## Screening crystals that contain silicon for a chosen mean nearest-neighbour distance

I looked among 10 crystals that contain silicon for a mean nearest-neighbour distance of 2.5412 Å, within 0.0400 Å. The mean nearest-neighbour distance was calculated for one candidate after another, with PBE in the unnamed plane-wave code.

Below, each candidate is listed with its known mean atomic mass.

<table>
<tr><th>candidate</th><th>structure</th><th>mean atomic mass (u)</th></tr>
<tr><td>TiReSi</td><td>P-62m</td><td>87</td></tr>
<tr><td>Fe3Ni2Pd4Si3</td><td>P-3m1</td><td>66</td></tr>
<tr><td>SiO2</td><td>Imma</td><td>20</td></tr>
<tr><td>Si3SnPbC3</td><td>P3m1</td><td>56</td></tr>
<tr><td>SiGe4SnN8</td><td>R3m</td><td>39</td></tr>
<tr><td>TaPt2Si</td><td>Pmc2_1</td><td>150</td></tr>
<tr><td>Si2GeN4</td><td>Imma</td><td>26</td></tr>
<tr><td>SiO2</td><td>P1</td><td>20</td></tr>
<tr><td>Cu4SiGeSn2O12</td><td>R3</td><td>39</td></tr>
<tr><td>ZrWSi2Ge2</td><td>Amm2</td><td>79</td></tr>
</table>

Among crystals that contain silicon, earlier results show that those with a higher mean atomic mass mostly have a larger mean nearest-neighbour distance. I used this to guide the choice. For the first candidate, Cu4SiGeSn2O12, the mean nearest-neighbour distance is 1.9344 Å. That is too low, so I turned next to a crystal with a higher mean atomic mass: TiReSi, whose mean atomic mass is 87 u. It gives 2.5161 Å. This crystal is the one I was looking for.